# The mean nearest-neighbour distance of TaRu2 (P6_422) as we varied the pressure

We used UPET 0.3.1 with PET-MAD-S 1.6 to work out which pressure gave TaRu2 (P6_422) a mean nearest-neighbour distance of 2.619 Å, allowing 0.001 Å either way. Only the settings 0, 2, 4 and 6 GPa are admissible for the calculations.

We started at 0 GPa and got 2.629 Å. Since pressure usually brings the atoms closer together, and our value was too high, we went to 2 GPa next. It came out at 2.624 Å.

Going by a straight line through the two latest results, the target sat at roughly 4.0 GPa. The closest setting on offer was 4 GPa, which came out at 2.619 Å. That landed within the tolerance, which ended the search.